Calculations with BEEF-vdW in VASP 6.6.1 are used to find the strain along [110] under uniaxial stress at which NbAs (I4_1md) attains a density of 7.89 g/cm³, to within 0.01 g/cm³. Calculations are available only at the settings -2.25, -1.5, -0.75 and 0 %.

The first run, at 0 %, gives 7.83 g/cm³.

The value obtained so far is too low. Since stretching a crystal usually lowers its density, the next run uses −1.5 %, which gives 7.89 g/cm³.

The setting −1.5 % satisfies the target, giving 7.89 g/cm³. In total, two runs were made.